# Selecting from cadmium vacancies in crystals that contain sulfur by defect formation energy

Among 12 cadmium vacancies in crystals that contain sulfur, one with a defect formation energy of 3.089 eV, within 0.040 eV, is sought. Candidates are calculated one at a time with PET-OMat-S in UPET.

Earlier calculations supply the maximum shift of a host atom of the candidates, which the table below collects.

```
candidate    crystal structure                                               defect  max. shift of a host atom (Å)
ZnCd3Te2S2                Cmm2           Cd vacancy (site 1 of 2), cell of 31 atoms                          0.533
Cd6Te2SeS3                P3m1           Cd vacancy (site 5 of 6), cell of 35 atoms                          0.280
MgCdS2                    P3m1                         Cd vacancy, cell of 35 atoms                          0.115
Cd7Se2S5                   R3m           Cd vacancy (site 4 of 7), cell of 41 atoms                          0.118
Zn2Cd3TeS4               I-4m2           Cd vacancy (next to 4 S), cell of 29 atoms                          0.154
MgZnCd2TeS3                 Pm  Cd vacancy (next to 3 S and 1 Te), cell of 31 atoms                          0.243
Cd2HgS3                   P3m1           Cd vacancy (site 2 of 2), cell of 23 atoms                          0.144
ZnCdSeS                    R3m                         Cd vacancy, cell of 27 atoms                          0.172
ZnCd2Hg2S5                  Cm           Cd vacancy (site 1 of 2), cell of 49 atoms                          0.265
Cd4SeS3                   Pmm2           Cd vacancy (next to 4 S), cell of 31 atoms                          0.103
Cd3Se2S                  I-4m2          Cd vacancy (next to 4 Se), cell of 29 atoms                          0.202
Cd4Se3S                  P-43m                         Cd vacancy, cell of 31 atoms                          0.205
```

Earlier results for cadmium vacancies in crystals that contain sulfur show that those with a larger maximum shift of a host atom mostly have a lower defect formation energy. The choice of candidate follows this rule.

The first candidate is the Cd vacancy in Cd4SeS3, with a defect formation energy of 3.887 eV.

Since the result lies above the target, the next candidate should have a larger maximum shift of a host atom. The choice is the Cd vacancy in Cd6Te2SeS3 (0.280 Å), giving 2.771 eV.

A straight line through the two latest results suggests a maximum shift of a host atom near 0.230 Å. The remaining crystal closest to it is the Cd vacancy in MgZnCd2TeS3 (0.243 Å), with a result of 3.065 eV.

The result meets the target of 3.089 eV within the tolerance, so this is the crystal sought.